We search among 11 crystals of four elements for one with a maximum zone-centre phonon frequency without LO shift of 439 cm⁻¹ within 20 cm⁻¹, computing one candidate at a time with PBE in the unnamed plane-wave code. For each candidate, the volume per atom is known from earlier calculations. The table lists these values.

| candidate | volume per atom (Å³) |
|---|---|
| Ba2SbPO6 (Fm-3m) | 13.5 |
| AlGaSeO6 (P-42_1m) | 9.6 |
| LaLuAl2O6 (P-3m1) | 12.7 |
| KHf2TiO6 (Fm-3m) | 13.9 |
| B4SbAs2P (Pmm2) | 14.3 |
| Ba2NaRuO6 (Fm-3m) | 14.4 |
| HgPb2TeSe2 (Immm) | 29.8 |
| TaNb3Sb2As2 (Cm) | 19.5 |
| LiInTl2F6 (Fm-3m) | 15.8 |
| AlInCu2O4 (P-3m1) | 12.2 |
| ScAlIn2N4 (P-42m) | 14.2 |

Among crystals of four elements, a larger volume per atom has mostly gone together with a lower maximum zone-centre phonon frequency without LO shift in earlier results, and the search makes use of this. Candidate one is AlInCu2O4, which yields 718 cm⁻¹. Since the result is too high, we go to a larger volume per atom: TaNb3Sb2As2, at 19.5 Å³, gives 261 cm⁻¹. Drawing a straight line through the last two results, we expect the target at a volume per atom of about 16.7 Å³. The nearest candidate left is LiInTl2F6 (15.8 Å³), which yields 451 cm⁻¹. With its value inside the tolerance around the target of 439 cm⁻¹, this crystal completes the search after three runs.